I looked for a crystal among 10 crystals of space group Cmmm that contain carbon whose lattice parameter a is 6.0020 Å, allowing 0.0200 Å either way, using r2SCAN in GPAW on one candidate at a time. The candidates and their mean atomic masses, which are already known:

| candidate | mean atomic mass (u) |
|---|---|
| Zr3HfC2N2 | 63.02 |
| NbV3C4 | 36.72 |
| Ti4CN3 | 30.69 |
| TiTa3C4 | 79.85 |
| Ti2CN | 30.44 |
| ZrTa3C4 | 85.26 |
| HfTaNb2C4 | 74.16 |
| NbAl3C4 | 27.74 |
| NbSi3C4 | 28.15 |
| Ta3NbC4 | 85.47 |

For crystals of space group Cmmm that contain carbon, earlier results suggest that the lattice parameter a is mostly larger when the mean atomic mass is higher. I pick the next candidate with this in mind.

The first candidate is TiTa3C4, and its lattice parameter a comes out as 6.2694 Å. That is too high, so I take a crystal with a lower mean atomic mass: HfTaNb2C4, with 74.16 u. It gives 6.3831 Å. The rule of thumb fails for HfTaNb2C4: the result moved away from the target. Clearly the mean atomic mass is not all that matters. I keep searching. To bring the value down I go to a lower mean atomic mass: Zr3HfC2N2 at 63.02 u gives 6.5552 Å. Against the rule of thumb, Zr3HfC2N2 takes the value further from the target. So the mean atomic mass is not the only factor, and the search continues. To bring the value down I go to a lower mean atomic mass: NbV3C4 at 36.72 u gives 5.9991 Å. This is the crystal I was looking for.